Screening of crystals of space group Pm-3 for elastic constant C12

Which of 12 crystals of space group Pm-3 has an elastic constant C12 of 72.93 GPa, within 2.00 GPa? To answer this, the elastic constant C12 is calculated for one candidate at a time with SevenNet-0 in SevenNet.

Values of the formation energy, taken from earlier calculations, are shown for every candidate in the table.

| candidate | formation energy (eV/atom) |
|---|---|
| Nb6GaPt | -0.29 |
| V6SnSb | -0.10 |
| Zr6ZnPt | -0.28 |
| Nb6GaPb | -0.04 |
| V6GeSn | -0.20 |
| AlPtMo6 | -0.26 |
| Zr6ZnCu | -0.05 |
| Zr6ZnPd | -0.19 |
| V6SnPb | 0.11 |
| Zr6ZnCo | -0.02 |
| V6SiSn | -0.25 |
| V6AlSn | -0.10 |

Previous results show a trend within crystals of space group Pm-3: a higher formation energy mostly goes with a lower elastic constant C12. The search uses this to choose. As a starting point, Nb6GaPt is calculated, giving an elastic constant C12 of 133.66 GPa. This is too high, so a crystal with a higher formation energy comes next: Zr6ZnCo, whose formation energy is -0.02 eV/atom. It gives 73.80 GPa. In total two runs were needed to find the crystal that was looked for.